The minimum optical phonon frequency of ZnSe (zinc blende) as a function of strain along [111] under uniaxial stress, with a search for a target value

Here I determine, with PBEsol calculations in VASP 6.6.1, the strain along [111] under uniaxial stress at which ZnSe (zinc blende) has a minimum optical phonon frequency of 211.76 cm⁻¹ within 0.40 cm⁻¹. I could only run the calculations at -2, -1, +1 and +2 %.

I start at +2 %, which gives 202.78 cm⁻¹. The first run uses the setting at one end of the range and gives a value that is too low. Only settings on one side remain, so -1 % comes next. It gives 210.92 cm⁻¹. That moved in the right direction but fell short, so the next run is at -2 %, further on, with 211.88 cm⁻¹. That is close enough to 211.76 cm⁻¹: -2 % gives 211.88 cm⁻¹. I needed three runs.

The following table gives every run from the steps above, listed in the order I ran them.

| strain (%) | min. optical phonon at Γ (cm⁻¹) |
|---|---|
| 2 | 202.78 |
| -1 | 210.92 |
| -2 | 211.88 |